### Searching crystals of space group I-4m2 for a wanted shear modulus

Using MACE with MACE-MPA-0, candidates from 13 crystals of space group I-4m2 are calculated one by one until the shear modulus matches 90.2 GPa within 3.0 GPa. From earlier calculations, the mean nearest-neighbour distance is already known for each candidate:

```
candidate   mean nearest-neighbour distance (Å)
ZrGeO4                                    1.952
LuNbSi2O8                                 1.729
Al5SbAs4                                  2.497
ZrHfO4                                    2.089
YTaSiGeO8                                 1.790
FePdB2                                    1.997
CaCoNiAs2                                 2.503
CdHgTeSe                                  2.762
Cu3Pd3Sb2                                 2.720
Al4GaAs3P2                                2.431
HfTiSi2O8                                 1.710
MgHg4S5                                   2.562
ZrHfSi2S8                                 2.213
```

To pick the next candidate, we use a trend seen in earlier results for crystals of space group I-4m2: a larger mean nearest-neighbour distance mostly comes with a lower shear modulus.

The search begins with CdHgTeSe, whose shear modulus is 13.2 GPa. With the value below the target, HfTiSi2O8 is chosen for its smaller mean nearest-neighbour distance of 1.710 Å. It yields 98.3 GPa. The last two results, joined by a straight line, point to a mean nearest-neighbour distance of about 1.810 Å. Of those left, YTaSiGeO8 with 1.790 Å is nearest. It yields 69.8 GPa. Taking a straight line through the last two points, the target falls at a mean nearest-neighbour distance of about 1.733 Å. Nearest among the rest is LuNbSi2O8 at 1.729 Å, giving 88.5 GPa. Here the search ends, since this is the crystal we wanted.